This record follows a search through 16 crystals of space group Pm for a minimum direct gap of 2.5 eV, within 0.1 eV. Each candidate is calculated in turn with PBE+D3(BJ), using GPAW 26.7.0.

The formation energy of each candidate is known from earlier calculations and is listed below.

```
candidate    formation energy (eV/atom)
PtSnSeS3                          −0.49
TaReS4                            −1.03
Mo4Te3S5                          −0.69
NbAlBr2N2                         −0.91
Sb4Se3SI4                         −0.50
ZrTiS6                            −1.26
W3MoTe3Se4S                       −0.45
BiSb3Te2Se4                       −0.22
CrWO6                             −1.81
In8Te2Se5S                        −0.43
Ga2In2TeSe3                       −0.44
Bi4Se3SI4                         −0.60
Mo4TeSe4S3                        −0.75
LaVAs2Cl2                         −0.87
ZrHfP2Cl2                         −1.16
As4Se3SI4                         −0.33
```

The choice is guided by what earlier results show for crystals of space group Pm: where the formation energy is higher, the minimum direct gap is mostly smaller.

The search begins with Mo4TeSe4S3, and the result is 1.1 eV. The value lies below the target. The next candidate, CrWO6, has a lower formation energy of −1.81 eV/atom and yields 2.5 eV. So this is the crystal that was looked for, and no further candidates need to be checked.